The goal is a mean nearest-neighbour distance of 2.159 Å for HfSnO4 (R-3m), within 0.001 Å. The setting varied is the pressure. Calculations use PBEsol in Quantum ESPRESSO. The available settings are limited to 0, 2.5, 5 and 7.5 GPa.

Run one uses 2.5 GPa. It yields 2.165 Å. The current value is too high. It is known that pressure usually brings the atoms closer together. The search therefore moves to 7.5 GPa, which gives 2.153 Å. A linear estimate from the last two runs puts the target near 5.0 GPa. The closest setting that can be used is 5 GPa. It gives 2.159 Å. The result is close enough to the target. The search finishes after three runs.

The following table summarizes every run. Rows follow the order in which the runs were made.

```
pressure (GPa)  mean nearest-neighbour distance (Å)
2.5                                           2.165
7.5                                           2.153
5                                             2.159
```